Finding the pressure that gives SrZrNi4P4 (C2/m) the right lattice parameter c

The question is which pressure gives SrZrNi4P4 (C2/m) a lattice parameter c of 7.88 Å, within a tolerance of 0.01 Å. Each step is a calculation with SevenNet-l3i5, carried out in SevenNet 0.13.0. Runs are available at 0, 3, 6 and 9 GPa and at no other settings.

Starting at 9 GPa, the calculation returns 7.58 Å.

It is known that pressure usually shortens the lattice parameters. Since the value found so far is too low, the search shifts accordingly to 3 GPa, where the result is 7.73 Å.

Since the last step was on course but too small, the next run is placed further along, at 0 GPa, and yields 7.88 Å.

This is within the tolerance of the target value, so no further runs are needed.